Goal: find the biaxial strain in the (001) plane at which BaCaTi2O6 (Imm2) has a minimum direct gap of 2.28 eV, within 0.01 eV. We use PBEsol calculations in Quantum ESPRESSO 7.5. Values are available at -2, -1, 0, +1 and +2 %. Other settings have no entries.

First run: at 0 %, 2.31 eV. This is too high. One run does not show which way to go, so a second run is made at +2 %. It gives 2.19 eV. The runs at 0 % and +2 % are on either side of the target. A run at +1 % in between gives 2.27 eV. The result is within the tolerance, so no further run is needed.